**Volume per atom of ZnCd3Se2S2 (Pm) as a function of strain along [010] under uniaxial stress**

This search determines the strain along [010] under uniaxial stress that gives ZnCd3Se2S2 (Pm) a volume per atom of 25.37 Å³ within 0.01 Å³. Each run is a PET-MAD-S 1.6 calculation in UPET. The available settings are limited to -1.5, -0.75, 0, +0.75 and +1.5 %.

The first run, at 0 %, gives 25.44 Å³. So far the result is too high. It is known that stretching a crystal usually gives it more volume. This points to -1.5 % as the next setting, and it gives 25.31 Å³. A straight line through the last two runs reaches the target at about -0.81 %. The nearest available setting is -0.75 %, which gives 25.38 Å³. With this result the target of 25.37 Å³ is met within the tolerance, after three runs in total.